# Determination of the share of Ge replaced by Si at which ZnGeO3 (R3c) attains a specified band gap

The aim is a band gap of 9.355 eV (tolerance 0.100 eV) for ZnGeO3 (R3c), to be reached by adjusting the share of Ge replaced by Si. All runs are carried out with VASP at the LC-ωPBE level. All crystal structures had first been relaxed with HSE06 before the values were calculated. No settings other than 0, 25, 75 and 100 % are available for runs.

Starting at 25 %, the calculation yields 9.849 eV. This is too high. Since one run does not show which direction to take, a second run is made at 75 %, giving 11.061 eV. On a straight line through the last two results the target lies near 5 %. This is approximated by 0 %, which gives 9.348 eV. Agreement with the target within the tolerance is reached, and the search is closed, three runs having been made.